Picking one crystal from crystals that contain manganese by its maximum atomic spin moment

Target: a maximum atomic spin moment of 3.600 μB, within 0.100 μB, among 8 crystals that contain manganese. Calculations run one candidate at a time, with PBEsol in the unnamed code.

Mean nearest-neighbour distance of each candidate, from earlier calculations:

| candidate | structure | mean nearest-neighbour distance (Å) |
|---|---|---|
| SrMnBi2 | I4/mmm | 3.0460 |
| MnS | rock salt | 2.4783 |
| MnGa4 | Im-3m | 2.3858 |
| Mn3Al | P6_3/mmc | 2.4474 |
| Mn3Ga | P6_3/mmc | 2.4478 |
| Mn3Sn | P6_3/mmc | 2.4945 |
| MnFe3 | P4/mmm | 2.4061 |
| MnB | Cmcm | 1.9703 |

For crystals that contain manganese, earlier calculations found a larger maximum atomic spin moment mostly where the mean nearest-neighbour distance is larger. The next candidate is picked on that basis. The search begins with MnS, whose maximum atomic spin moment is 3.748 μB. The value lies above the target. A smaller mean nearest-neighbour distance is called for, and Mn3Al, at 2.4474 Å, gives 1.001 μB. Since the value is too low, Mn3Ga is tried next for its larger mean nearest-neighbour distance of 2.4478 Å. It gives 1.014 μB. Nothing found after three runs. Going by the results and the search rule, the mean nearest-neighbour distance sought lies between 2.4478 Å and 2.4783 Å. No remaining candidate sits in that interval. The nearest result was that of MnS, 3.748 μB.